### Crystals of four elements: looking for a given effective hole mass

We are looking for a crystal among 13 crystals of four elements whose effective hole mass is 0.62 mₑ, give or take 0.05 mₑ. Each candidate is calculated separately with LDA in GPAW 26.7.0. The crystal structures had been relaxed with PBE before these calculations.

Here are the band gaps of the candidates, all from earlier calculations.

```
candidate   structure  band gap (eV)
TaPbAsO6         P312            1.3
SiGeSn2O8        Immm            1.0
Cd3Sn2PbS6         Pm            0.4
AlInAsP          Pmm2            0.7
Zr2SnPbO6        Pmm2            1.6
AlGa2InP4          Pm            1.1
Al5GaAs5P          Pm            1.2
Al4Sb2AsP          Pm            0.7
LuScBi2O6        P3m1            1.6
B4Sb2AsP           Pm            0.6
LaYAl2O6        P-3m1            3.3
MgCd2Se2S       I-4m2            1.0
MgPbTeSe         P3m1            0.8
```

For crystals of four elements, earlier results suggest that the band gap and the effective hole mass rise together: a larger band gap mostly means a larger effective hole mass. The choice of candidate follows this rule.

Our first candidate, LaYAl2O6, gives an effective hole mass of 1.68 mₑ. We are above the target. The next crystal, Zr2SnPbO6, has a smaller band gap (1.6 eV) and gives 0.58 mₑ. With this result, the crystal we were after has been found.